Using VASP 6.6.1 with rev-vdW-DF2, we vary the biaxial strain in the (0001) plane for MoSeS (P6_3mc) until its mean nearest-neighbour distance comes to 2.4698 Å, within 0.0010 Å. The available runs cover -1, 0, +1 and +2 % and no other settings.

Starting from 0 %, the calculation returns 2.4553 Å. So far the result is too low. It is known that stretching a crystal usually moves its atoms apart. This points to +2 % as the next setting, which yields 2.4701 Å. The result is close enough to 2.4698 Å, and no further runs are needed.